Matching a required formation energy within crystals that contain lanthanum

The search covers 9 crystals that contain lanthanum and seeks a formation energy of -0.631 eV/atom, within 0.100 eV/atom. The formation energy of each candidate is calculated separately with MACE-MPA-0 in MACE 0.3.16. Earlier calculations provide the mean nearest-neighbour distance for all candidates. These values are collected below.

| candidate | mean nearest-neighbour distance (Å) |
|---|---|
| Na2La2SeO3 (Imm2) | 2.4413 |
| LaLuCO (R3m) | 2.4605 |
| LaLu2YO6 (P4/mmm) | 2.2704 |
| LaCo2Ge2 (I4/mmm) | 2.5343 |
| Ba2LaNbO6 (P4/mmm) | 2.3019 |
| LaZnNi (P-62m) | 2.7658 |
| LaY2ScO6 (P3m1) | 2.2748 |
| LiLaSn2O6 (P4/mmm) | 2.1905 |
| LaYSc2O6 (P3m1) | 2.2289 |

The choice of candidates is guided by earlier results for crystals that contain lanthanum, in which a larger mean nearest-neighbour distance mostly coincides with a higher formation energy.

1. The first candidate is Na2La2SeO3, with a formation energy of -2.452 eV/atom.
2. The result lies below the target. The search therefore moves to LaZnNi, whose mean nearest-neighbour distance is larger at 2.7658 Å, and obtains -0.391 eV/atom.
3. The result lies above the target. The search therefore moves to LaCo2Ge2, whose mean nearest-neighbour distance is smaller at 2.5343 Å, and obtains -0.601 eV/atom.

With this result the search for a crystal matching -0.631 eV/atom is complete.